**Crystals of the WC type that contain platinum: identification of a crystal with a target lattice parameter a**

This section searches 8 crystals of the WC type that contain platinum for a lattice parameter a of 2.728 Å, within 0.003 Å. Calculations are done individually with MACE, using MACE-MPA-0. Known values of the mean atomic mass for all candidates are given in the following table.

| candidate | mean atomic mass (u) |
|---|---|
| LiPt | 101.01 |
| AgPt | 151.48 |
| FePt | 125.46 |
| PtRu | 148.07 |
| NiPt | 126.89 |
| CoPt | 127.01 |
| CuPt | 129.31 |
| AuPt | 196.03 |

Earlier results show that lattice parameters a of crystals of the WC type that contain platinum mostly rise with their mean atomic masses. The choice of candidates follows this.

For AuPt, the first candidate, the calculated lattice parameter a is 2.822 Å.

The result exceeds the target. The next candidate has a lower mean atomic mass: NiPt (126.89 u), which gives 2.716 Å.

Fitting a straight line to the last two points, the target corresponds to a mean atomic mass near 134.72 u. CuPt, at 129.31 u, is the nearest candidate left and yields 2.727 Å.

This meets the target of 2.728 Å, so the search ends with this crystal after three runs.